At what biaxial strain in the (100) plane is the volume per atom of SnO2 (rutile) 12.360 Å³, to within 0.030 Å³? We find out with AM05 calculations in VASP. Runs are possible only at -3, -1.5, 0, +1.5 and +3 %.

We start at 0 % and get 12.245 Å³. The current result is too low. It is known that stretching a crystal usually gives it more volume. This points to +3 %, which gives 12.483 Å³. A linear estimate places the target at about +1.4 %. Since +1.5 % is the nearest available setting, the next run uses it and gives 12.367 Å³. The result is close enough to the target of 12.360 Å³. The search stops here.